### Finding a suitable minimum optical phonon frequency among crystals of space group P-43m

The aim is to find, among 12 crystals of space group P-43m, a crystal with a minimum optical phonon frequency of 234.2 cm⁻¹, allowing 8.0 cm⁻¹. Calculations with SevenNet-l3i5 in SevenNet are done for one candidate after another. Earlier calculations give the bulk modulus of each candidate, as listed in the following table.

| candidate | bulk modulus (GPa) |
|---|---|
| Zr3SiC4 | 139.14 |
| Al4P3N | 104.68 |
| Rb4MoS4 | 8.28 |
| Y3GaN4 | 119.20 |
| SiSn3C4 | 132.75 |
| TiAl3N4 | 153.18 |
| Ti3SiC4 | 164.05 |
| AlIn3Bi4 | 32.86 |
| Na3AsS4 | 5.34 |
| Na3CaLuSe4 | 31.02 |
| GaAl3N4 | 189.30 |
| Ge7C | 61.79 |

Within crystals of space group P-43m, earlier results link a higher bulk modulus to a higher minimum optical phonon frequency in most cases, which offers a guide for the search.

The first candidate is Na3CaLuSe4, and its minimum optical phonon frequency comes out as 34.5 cm⁻¹. That falls short of the target, which points to a higher bulk modulus. The next candidate is Ti3SiC4 (164.05 GPa), and it yields 183.2 cm⁻¹. As the value is too low, the next candidate should have a higher bulk modulus. For GaAl3N4, with 189.30 GPa, the calculation gives 237.9 cm⁻¹. That crystal meets the target within the tolerance, so the search concludes here, having taken three runs.